We look for the pressure at which Zr5CN4 (R-3m) has a density of 7.24 g/cm³. A difference of 0.01 g/cm³ is allowed. The runs use PET-MAD-S 1.6 in UPET 0.3.1. The choice is limited to 0, 2, 4 and 6 GPa. A run at a setting in between is not possible.

We start at 0 GPa. The result is 7.05 g/cm³.

With the value too low, and knowing that pressure raises the density, we choose 2 GPa. This run gives 7.11 g/cm³.

We draw a straight line through the last two results. It meets the target near 6.3 GPa. We run at 6 GPa, the closest setting, and get 7.24 g/cm³.

This is close enough to 7.24 g/cm³. The search ends after three runs.

Each run is shown below, in the order in which it was made.

| pressure (GPa) | density (g/cm³) |
|---|---|
| 0 | 7.05 |
| 2 | 7.11 |
| 6 | 7.24 |